Finding the pressure that gives Si4SnC5 (I-4m2) the wanted lattice parameter a

At which pressure does the lattice parameter a of Si4SnC5 (I-4m2) reach 3.13 Å, within 0.01 Å? We answer this with calculations using GFN1-xTB in tblite. One practical point before we go on: calculations can be done only at 0, 5, 10 and 15 GPa.

At 0 GPa, the first calculation gives 3.19 Å. The current result is too high. We can use what we know, namely that pressure usually shortens the lattice parameters, to pick 5 GPa as the next setting. It gives 3.17 Å.

A straight line through the last two runs reaches the target at about 15.0 GPa. The nearest setting available is 15 GPa, and it gives 3.13 Å. We have hit the target of 3.13 Å closely enough, so no more runs are needed. In total the search took three runs.